## A crystal with the wanted electron affinity among films that contain sulfur

Which of the 15 films that contain sulfur has an electron affinity of 1.889 eV, give or take 0.100 eV? I checked one candidate at a time with PBE+D3(BJ) calculations in CP2K 2026.2. These calculations start from structures that had already been relaxed with PBE.

Here is the band gap for each candidate, taken from earlier calculations:

| candidate | crystal structure | film | band gap (eV) |
|---|---|---|---|
| In4CdAs4S(11-20) | R3m | 6.5 Å | 0.737 |
| AgGaS2(110) | I-42d | 6.1 Å | 1.914 |
| La4S5O(010) | Cm | 6.4 Å | 2.021 |
| Cs2TeC2SN2(100) | – | 8 Å, Te at the surface | 3.575 |
| Zn5TeSe2S2(100) | I-4m2 | 6.1 Å | 1.468 |
| Cs2C2SN2O(100) | – | 8 Å, O at the surface | 4.145 |
| CsCSN(100) | – | 8 Å, S at the surface | 4.026 |
| LaLuS3(100) | P2_1/m | 20.6 Å | 1.965 |
| Cs2SeC2SN2(100) | – | 8 Å, Se at the surface | 3.804 |
| CsGaS2(001) | C2/c | 13.8 Å | 2.627 |
| ZnHgS2(11-20) | R3m | 6.0 Å | 1.519 |
| Ga2CS(11-20) | R3m | 7.0 Å | 0.982 |
| LaCuSO(100) | P4/nmm | 8.0 Å | 1.744 |
| K2Ge2CS(11-20) | P3m1 | 7.0 Å | 0.425 |
| CuInS2(11-20) | P3m1 | 3.9 Å | 1.078 |

For films that contain sulfur, previous results suggest that the band gap and the electron affinity mostly move in opposite directions. Candidates with a larger band gap should therefore have a smaller electron affinity, and I chose on that basis.

First up was Ga2CS(11-20), with a result of 4.220 eV. With the result too high, Cs2TeC2SN2(100) came next because of its larger band gap (3.575 eV). It gave 1.488 eV. Since the result was too low, I moved to a crystal with a smaller band gap, CsGaS2(001) (2.627 eV), and got 2.582 eV. Unfortunately, the search ended without finding it. What the results and the search rule point to is a band gap between 2.627 eV and 3.575 eV, and there is no untested candidate left in that range. The closest value was that of Cs2TeC2SN2(100), at 1.488 eV.